The task is to find the biaxial strain in the (010) plane that brings the strain normal to the plane of SiGe4SnPb2 (Amm2) to -0.5 % within 0.1 %. To this end, calculations were performed with PBE in the unnamed code. Calculations can be carried out only at the following settings: -1.5, -0.75, +0.75 and +1.5 %.

The initial run was made at -0.75 % and produced 0.4 %. Because a crystal that is stretched in a plane usually gets thinner across it, a value that is too high indicates which side of the range to pursue. The run at +0.75 % was chosen on that basis and yields -0.5 %. The result is within the tolerance, so no further runs are required.